## Finding a crystal with a set formation energy among crystals of three elements

We searched 8 crystals of three elements for one with a formation energy of -1.61 eV/atom (within 0.10 eV/atom). Candidates were calculated one after another with MACE-MPA-0+D3(BJ) in MACE. Each candidate's volume per atom had been calculated earlier. These values are given below.

| candidate | volume per atom (Å³) |
|---|---|
| Cs3AgO (P6_3/mmc) | 37.8 |
| LuGa3O6 (R3) | 10.6 |
| Al4AsN3 (P-43m) | 12.6 |
| HfTiO4 (Pc) | 10.9 |
| Lu2Si2O7 (P2_1/m) | 12.2 |
| Li3SbO4 (P-43m) | 19.0 |
| Bi2TeSe (P3m1) | 31.7 |
| HfSiO4 (Pmn2_1) | 10.1 |

For crystals of three elements, earlier results indicated that the formation energy is mostly higher where the volume per atom is larger. The choice was guided by this.

For Bi2TeSe, the first candidate, the result was -0.30 eV/atom.

Since the result was too high, we chose Li3SbO4, with a smaller volume per atom (19.0 Å³). Its result was -1.58 eV/atom.

It was within the tolerance, so this crystal was the one sought and the search stopped.